# Effective electron mass of Al2InN3 (Cmc2_1) as a function of share of Al replaced by Ga

The question here is at which share of Al replaced by Ga the effective electron mass of Al2InN3 (Cmc2_1) reaches 0.109 mₑ, within 0.007 mₑ. We answer it with calculations using PBEsol in the unnamed plane-wave code. Keep in mind that runs exist for 0, 25, 50, 75 and 100 % only.

At 0 %, the first run gives 0.249 mₑ. The first run was made at an extreme setting, and the result was above the target. Only one side of the range is left to try. With 50 % the value is 0.182 mₑ. The last step went the right way but not far enough, so the next run is at 75 %, further on. It gives 0.145 mₑ. A straight line through the two latest points meets the target at roughly 99 %, so the next run is at the nearest available setting, 100 %. It yields 0.109 mₑ. This is within the tolerance, so the search stops here.

For reference, all of these runs are collected in the following table, in the order they were carried out.

```
share replaced (%)  electron mass (mₑ)
0                                0.249
50                               0.182
75                               0.145
100                              0.109
```